We seek the biaxial strain in the (001) plane at which Ti2WGe6 (C222) has an in-plane stress of -5.1 GPa, to within 1.0 GPa, and we use r2SCAN in VASP 6.6.1 to find it. The calculations cover only the settings -3, -1.5, +1.5 and +3 %.

The search opens with a run at +1.5 %. It yields 4.4 GPa. The value so far is too high. Since more stretching needs more tensile stress, the next run moves to -3 %, which gives -12.0 GPa. The last two runs, joined by a straight line, point to roughly -1.1 %. We choose -1.5 %, the nearest available setting, and find -5.5 GPa. This lies within the tolerance, and the search ends after three runs.